Searching among crystals that contain tin for a given band gap

The task is to find which of 10 crystals that contain tin has a band gap of 3.58 eV, within 0.20 eV. The band gap is calculated with HSE06 in VASP 6.6.1, one candidate at a time. The structures used here are not relaxed with the present method but had been relaxed earlier with r2SCAN. Before any calculation, we have the mean atomic mass of each candidate, as listed below.

| candidate | structure | mean atomic mass (u) |
|---|---|---|
| Si3Ge4Sn | P-43m | 61.7 |
| Cu2SnO4 | I-42m | 44.3 |
| Si5Sn3Pb6 | R3m | 124.3 |
| Cu2ZnSnS4 | Pmn2_1 | 54.9 |
| KLaZrSnO6 | P-42c | 48.4 |
| Ge3Sn | Fm-3m | 84.1 |
| ZrSnO4 | Cmmm | 45.7 |
| Sc4GeSnTe8 | C222 | 99.4 |
| CdSnSb2 | P-4m2 | 118.7 |
| Al2SnPbO6 | R3 | 47.6 |

The choice is guided by what earlier results show for crystals that contain tin: a higher mean atomic mass usually comes with a smaller band gap.

The search starts with Si5Sn3Pb6. Its band gap is 0.00 eV. This is too low, so the next candidate should have a lower mean atomic mass: Si3Ge4Sn, with a mean atomic mass of 61.7 u. It gives 0.80 eV. To bring the value up, we move to a lower mean atomic mass and take ZrSnO4, at 45.7 u. The calculation gives 3.88 eV. By a linear estimate the target should lie at a mean atomic mass of about 47.3 u. No remaining candidate is closer than Al2SnPbO6, at 47.6 u, and its result is 2.48 eV. Taken as a whole, the search leads to a plain conclusion. According to both the results and the rule that steered the search, a crystal meeting the target of 3.58 eV would need a mean atomic mass between 45.7 u and 47.6 u. None of the remaining candidates has a mean atomic mass in that range, so no further run followed the four runs already made. Of the crystals computed, ZrSnO4 came closest, with 3.88 eV.